## Finding the biaxial strain in the (001) plane that gives Pb4SeS3 (Pm-3m) the wanted density

The task is to find the biaxial strain in the (001) plane that brings the density of Pb4SeS3 (Pm-3m) to 7.63 g/cm³, within 0.02 g/cm³, using PBE in CP2K. Before guessing, remember that the setting can only be -1.2, 0, +1.2 and +2.4 %, because those are the runs we are able to do.

We start at 0 % and get 7.47 g/cm³.

Here is the reasoning. The value is too low, and stretching a crystal usually lowers its density. Following that, we pick −1.2 % and get 7.63 g/cm³.

So we are within the tolerance of the target and can stop here.